# Finding the biaxial strain in the (11-20) plane that gives CoCuSbP (P3m1) a target mean nearest-neighbour distance

The question is at which biaxial strain in the (11-20) plane the mean nearest-neighbour distance of CoCuSbP (P3m1) reaches 2.3639 Å, within 0.0006 Å. I answered it with r2SCAN calculations in the unnamed code. The only settings I can do runs at are -1, 0, +1 and +2 %.

At 0 % the first calculation gives 2.3604 Å. The result so far is too low, and stretching a crystal usually moves its atoms apart. That points to +2 %, and the run there gave 2.3638 Å. Since this is within the tolerance, I ended the search here.